**Biaxial strain in the (001) plane and the strain normal to the plane of YInN2 (P4/mmm)**

Calculations with PBE in SIESTA 5.4.2 were used to find at which biaxial strain in the (001) plane the strain normal to the plane of YInN2 (P4/mmm) came to 1.5 %, within 0.1 %. No runs were possible at settings other than -2, -1, +1 and +2 %.

At −1 %, the first result was 0.7 %. The last value was too low. The next setting, −2 %, was taken from the side indicated by the fact that a crystal that is stretched in a plane usually gets thinner across it, and the run gave 1.5 %. With 1.5 % at −2 %, the target was met and the search stopped after two runs.